A change in volume per atom of -1.723 %, within 0.100 %, was sought among 11 point defects in crystals that contain antimony by calculating one candidate at a time with rev-vdW-DF2 in VASP. For each candidate, the distance to the site's neighbours is known from previous calculations and is shown in the table below.

| candidate | crystal structure | defect | mean distance to neighbours (Å) |
|---|---|---|---|
| Sn2Sb2Te5 | R3m | 25% Mg | 2.9731 |
| ScGeSbTe4 | R3m | In-doped, cell of 28 atoms | 3.0329 |
| GeBi2Sb2Te7 | P3m1 | Cl-doped, cell of 36 atoms | 2.9940 |
| YGe2SbTe5 | P3m1 | Pb-doped, cell of 36 atoms | 3.2113 |
| GeSb2S4 | R3m | P-doped, cell of 28 atoms | 2.8343 |
| Sb4Te5Se | R3m | 6.67% As | 2.7808 |
| Ge2SbAsTe5 | P3m1 | Si-doped, cell of 36 atoms | 2.9283 |
| Sb4Te3Se3 | P-1 | Sn-doped, cell of 30 atoms | 3.0529 |
| GaGe2SbTe5 | P3m1 | Bi-doped, cell of 36 atoms | 3.1453 |
| PbSb2Te4 | R-3m | Br-doped, cell of 28 atoms | 3.0669 |
| AlGe2SbTe5 | P3m1 | I-doped, cell of 36 atoms | 3.1158 |

For point defects in crystals that contain antimony, earlier results indicate that the change in volume per atom is mostly larger where the distance to the site's neighbours is larger. This was taken into account when the candidates were chosen.

The search was begun with Pb-doped YGe2SbTe5, for which 0.539 % was obtained.

This result is too high, so a candidate with a smaller distance to the site's neighbours was taken next: Cl-doped GeBi2Sb2Te7, with a distance to the site's neighbours of 2.9940 Å. It gave 0.023 %.

Too high a result led to the choice of a crystal with a smaller distance to the site's neighbours, namely P-doped GeSb2S4 (2.8343 Å), which yielded -1.689 %.

Since the result corresponds to the target of -1.723 %, this crystal was taken as the one sought.